### A wanted minimum direct gap and where to find it among crystals of space group Pnma

The question is which of 13 crystals of space group Pnma has a minimum direct gap of 7.195 eV within 0.200 eV. To answer it, we calculate the minimum direct gap with PBE0@PBE in GPAW, taking the candidates one by one. The starting point for these calculations was a set of structures already relaxed with r2SCAN.

For each candidate the mean atomic mass is already known, as the following table shows.

| candidate | mean atomic mass (u) |
|---|---|
| TaTlS3 | 96 |
| LiZnF3 | 26 |
| BaO2 | 56 |
| BaH2 | 46 |
| NaZnF3 | 29 |
| BaCl2 | 69 |
| CsBaI3 | 130 |
| SrZrO3 | 45 |
| InPO4 | 35 |
| PbCl2 | 93 |
| GaPO4 | 27 |
| BiSI | 123 |
| BaBr2 | 99 |

Our choice is guided by earlier results for crystals of space group Pnma, in which a higher mean atomic mass mostly went along with a smaller minimum direct gap.

Beginning with CsBaI3, we find a minimum direct gap of 5.505 eV.

As the last result is too low, we pick PbCl2, whose mean atomic mass of 93 u is lower, and find 5.714 eV.

Since the value is too low, the search turns to a lower mean atomic mass, choosing BaO2 (56 u). It gives 6.098 eV.

To raise the result, a candidate with a lower mean atomic mass is selected: NaZnF3 (29 u), giving 7.247 eV.

This crystal thus meets the target of 7.195 eV within the tolerance, and the search is complete after four runs.